Among 10 germanium-doped crystals that contain phosphorus, we search for one with a maximum gap near the Fermi level of 1.144 eV within 0.100 eV, calculating each candidate separately with PBE in Quantum ESPRESSO. Earlier calculations give the following values of distance to the site's neighbours for the candidates.

```
candidate  crystal structure                      defect  mean distance to neighbours (Å)
AlB2SbP2                P3m1  Ge-doped, cell of 24 atoms                            2.113
AlInP2                   R3m  Ge-doped, cell of 28 atoms                            2.430
B3PN2                     Cm  Ge-doped, cell of 36 atoms                            1.841
AlP              zinc blende  Ge-doped, cell of 54 atoms                            2.395
Na2ScPCO7             P2_1/m  Ge-doped, cell of 48 atoms                            1.767
Na3BP2                P2_1/c  Ge-doped, cell of 24 atoms                            1.952
GaIn2P3                 P3m1  Ge-doped, cell of 24 atoms                            2.430
NbPO5                 P4/nmm  Ge-doped, cell of 28 atoms                            1.744
Al5As4P                  R3m  Ge-doped, cell of 40 atoms                            2.491
BaCd2P2                P-3m1  Ge-doped, cell of 30 atoms                            2.739
```

Among germanium-doped crystals that contain phosphorus, earlier results show that the maximum gap near the Fermi level is mostly smaller where the distance to the site's neighbours is larger. This rule guides the search.

We begin with Ge-doped NbPO5 and obtain 3.472 eV. To bring the result down, the search picks a crystal with a larger distance to the site's neighbours: Ge-doped AlInP2 (2.430 Å). It gives 1.142 eV. That result matches the target of 1.144 eV, and the search stops after two runs.